The question is at which biaxial strain in the (100) plane the minimum direct gap of ZnCdCl4 (C2/m) equals 3.972 eV, to within 0.020 eV. It is answered by optB88-vdW calculations carried out in SIESTA. Atomic positions and cell parameters were taken from a preceding PBE+D3(BJ) relaxation. Runs are available only at the following settings: -1.2, 0, +1.2 and +2.4 %.

At +2.4 %, the calculated value is 3.555 eV. The first run used a setting at one end of the available range and gave a value below the target. Only settings on one side remain. The next run uses +1.2 % and gives 3.737 eV. The last two results, joined by a straight line, put the target near -0.3 %. The run is made at 0 %, the closest available setting, and gives 3.918 eV. The target has not yet been reached in the direction of the last step, so the setting is moved further, to -1.2 %. Result: 3.984 eV. The result agrees with the target of 3.972 eV within the tolerance. The search is complete after four runs. Interpolating between the calculated points, 3.972 eV corresponds to a setting of about -0.98 %.